Finding the pressure that gives Ba3Sn2Te7 (I4/mmm) the wanted mean nearest-neighbour distance

The target is a mean nearest-neighbour distance of 3.024 Å for Ba3Sn2Te7 (I4/mmm), within 0.002 Å. I varied the pressure and calculated each setting with r2SCAN in the unnamed code. I can only run it at 0, 0.5, 1 and 2 GPa.

At 0 GPa, the first result is 3.049 Å. The current value is too high. The relevant fact here is that pressure usually brings the atoms closer together. Following it, the next setting is 1 GPa. That run gives 3.024 Å. This one is within the tolerance. The search is finished.